The task is to find the share of S replaced by Se that gives Cu2HgSiS4 (I-42m) a transverse speed of sound of 2.32 km/s, to within 0.01 km/s. The runs use PET-MAD-S 1.6 in UPET. Calculations are available only at the following settings: 0, 25, 50, 75 and 100 %.

Starting at 50 %, the run gives 2.13 km/s.

The result falls short of the target. A second run at 0 %, needed to find the direction, yields 2.32 km/s.

This lies within the tolerance of the target, so the search ends after two runs.